At what pressure does the lattice parameter c of Mg3H4Se5 (P-3m1) reach 14.46 Å, within 0.04 Å? We answer this with calculations using LDA in VASP. Only the following settings are available for runs: 0, 2, 4 and 6 GPa.

The run at 6 GPa comes first and gives 13.99 Å. At this stage the value is too low. Physics helps with the next step: pressure usually shortens the lattice parameters. We therefore choose 4 GPa, which gives 14.17 Å. Drawing a straight line through the last two results, we expect the target near 0.8 GPa. We run at 0 GPa, the closest setting available, and obtain 14.83 Å. A straight line through the last two runs reaches the target at about 2.2 GPa. The nearest available setting is 2 GPa, which gives 14.43 Å. This meets the target: at 2 GPa the value is 14.43 Å, after four runs.